The question here is which pressure gives Nb2AlC (P6_3/mmc) an electron mean free path at 300 K of 10.0 nm, within 0.1 nm, and we settled it with PBEsol calculations in the unnamed plane-wave code. The available runs are restricted to 0, 2, 4 and 6 GPa, and intermediate settings were not computed.

The search began at 0 GPa, where the value is 8.9 nm. With the first run at an extreme setting giving too low a value, there was only one way to go, and 2 GPa was run next, giving 9.3 nm. From a straight line through the two latest points, the target should lie at about 5.5 GPa. The closest setting, 6 GPa, gives 10.0 nm. The result falls within the tolerance, so no further runs are needed. In total the search took three runs.

Taken together, the runs described above are shown in the table below in the sequence in which they were done.

```
pressure (GPa)  electron mean free path at 300 K (nm)
0                                                 8.9
2                                                 9.3
6                                                10.0
```